For Y2C3N6 (C2/m), the biaxial strain in the (001) plane was sought at which the minimum direct gap equalled 3.67 eV to within 0.01 eV. The minimum direct gap was calculated with HSE06 using the unnamed code. Only the settings -4.5, -3, -1.5 and 0 % were accessible to the calculations.

The search began at 0 %, where the result was 3.80 eV. Because the opening run sat at an extreme of the range and its result exceeded the target, the search continued from the one side left open. Setting −3 % was tried next and yielded 3.71 eV. From a linear estimate based on the last two runs, the target was expected at about −4.3 %. The next run, at −4.5 %, gave 3.65 eV. No available setting met the tolerance. The target, 3.67 eV, fell between the results at −4.5 % and −3 %, and of these −4.5 % came nearest, giving 3.65 eV. Linear interpolation between them suggested a setting of about −4.0 %.